Which of the crystals of two elements has the wanted longitudinal speed of sound

The target is a longitudinal speed of sound of 3.2 km/s, within 0.2 km/s. There are 11 crystals of two elements to choose from. Each is calculated in turn with PBEsol in VASP. The volume per atom of every candidate is known from earlier calculations. We list them below.

```
candidate,volume per atom (Å³)
Ag2Te (P2_1/c),21.816
PtBi (CsCl type),20.850
SiC (I2_12_12_1),10.851
Co3Ag (Cu3Au type),11.975
FeNi (P4/mmm),10.753
Co2C (Pnnm),8.790
Si3Ge5 (P-43m),21.614
ScAl3 (Cu3Au type),16.889
TiSi (Cmmm),14.113
ScIr (CsCl type),16.256
NbN (I4_1md),10.650
```

Earlier results for crystals of two elements show a trend. Those with a larger volume per atom mostly have a lower longitudinal speed of sound. We use this to guide the choice.

Si3Ge5 is the first candidate. It gives 5.9 km/s. Too high. A crystal with a larger volume per atom is next. Ag2Te has 21.816 Å³ and gives 3.3 km/s. This matches the target of 3.2 km/s. The search stops with this crystal.